### Screening crystals that contain selenium by density

Which of 8 crystals that contain selenium comes to a density of 3.719 g/cm³, within 0.100 g/cm³, is found by calculating the candidates one after another with PBE in the unnamed plane-wave code.

We already know the mean atomic mass of all candidates. The table lists it.

```
candidate    structure  mean atomic mass (u)
WSe2            P4/mmm                   114
Zn2BeSe3        P6/mmm                    63
Ca2SeO          P4/mmm                    44
Mo2Se5          P6/mmm                    84
AgSn2SeI3         Amm2                   115
Si3Bi2TeSe2     I4/mmm                    98
Zn3BeSe4          Pmm2                    65
SnSe            P6/mmm                    99
```

For crystals that contain selenium, earlier results suggest a useful rule: where the mean atomic mass is higher, the density is mostly higher too. This helps decide which candidate to try.

1. First in line is Ca2SeO, with a result of 3.455 g/cm³.
2. The last result lies below the target, which calls for a higher mean atomic mass. The candidate Zn3BeSe4, at 65 u, yields 4.947 g/cm³.
3. The last result lies above the target, which calls for a lower mean atomic mass. The candidate Zn2BeSe3, at 63 u, yields 3.622 g/cm³.

This result is within the tolerance, and so this crystal is the answer to the search.